For ZrHfS4 (single layer), the biaxial strain in its plane is sought at which the band gap equals 1.13 eV, with a tolerance of 0.02 eV. The values are obtained from calculations with PBEsol in FLEUR. The set of permitted settings comprises 0, +0.75, +1.5 and +3 % and nothing beyond these.

The search begins at +3 %, where the result is 1.36 eV.
The search began at the edge of the range of settings, where the computed value proved too high. All remaining candidates lie on a single side, and among them +0.75 % is examined next, with a result of 1.12 eV.
This agrees with the target within the tolerance, so no further calculation is required.